The goal is to find the biaxial strain in the (0001) plane that brings the band gap of MgZnSe2 (R3m) to 1.668 eV, with a tolerance of 0.010 eV. Each run is an LDA calculation in SIESTA. The settings you can choose from are -0.75, 0, +0.75 and +1.5 %, and nothing in between can be run.

We start at −0.75 % and get 1.792 eV. Our first run sat at the end of the range of settings, and its value came out too high. Only settings on one side remain, so we try 0 % next, which gives 1.768 eV. The result moved the right way without reaching the target. A run further on, at +1.5 %, gives 1.552 eV. A straight line through the last two runs reaches the target at about +0.69 %. The nearest available setting is +0.75 %, which gives 1.661 eV. The result is within the tolerance, and the search is finished after four runs.

Here are all of these runs together, in the order we carried them out.

```
strain (%)  band gap (eV)
−0.75               1.792
0                   1.768
1.5                 1.552
0.75                1.661
```